**Searching over the share of S replaced by Te to reach a target formation energy for Zn4SeS3 (Amm2)**

We searched for the share of S replaced by Te at which Zn4SeS3 (Amm2) had a formation energy of -0.76 eV/atom, allowing a deviation of 0.02 eV/atom. All runs used PBEsol in VASP 6.6.1. We could only run calculations at 0, 33.3, 66.7 and 100 %, so we limited the search to these settings.

As a starting point we chose 33.3 %. The result was -0.62 eV/atom. The result was too high. With only one point we could not know which way to go, so a second run at 100 % followed. It gave -0.45 eV/atom. Because the last step went the wrong way, we turned around and tried 0 %. The result was -0.77 eV/atom. The value lay within the tolerance, and the search was complete after three runs.